At what biaxial strain in the (100) plane does the density of BaZr2PbO6 (Pmm2) reach 6.618 g/cm³, to within 0.020 g/cm³? This is answered with a series of MACE-MPA-0 calculations in MACE 0.3.16. The workflow supports runs at the following settings only: -1.5, 0, +1.5 and +3 %.

Starting at 0 % gives a value of 6.741 g/cm³.

At this point the result is too high. It is known that stretching a crystal usually lowers its density, so the search moves to +1.5 %, obtaining 6.610 g/cm³.

With this value inside the tolerance, the workflow finishes.